Question: at which thickness of a film with (110) faces does the density of states near the Fermi level of FeCo (CsCl type) reach 0.375 states/eV per atom, within 0.010 states/eV per atom? Answered by calculations with r2SCAN in VASP 6.6.1. All structures were first relaxed with PBE. Runs can be made only at 6, 8, 10 and 12.1 Å.

Run 1 (10 Å): 0.426 states/eV per atom. The result exceeds the target. To find the direction, a second run is made at 8 Å, giving 0.475 states/eV per atom. Away from the target, so the direction is reversed. Run at 12.1 Å: 0.374 states/eV per atom. The result lies within the tolerance around the target 0.375 states/eV per atom. The search stops after three runs.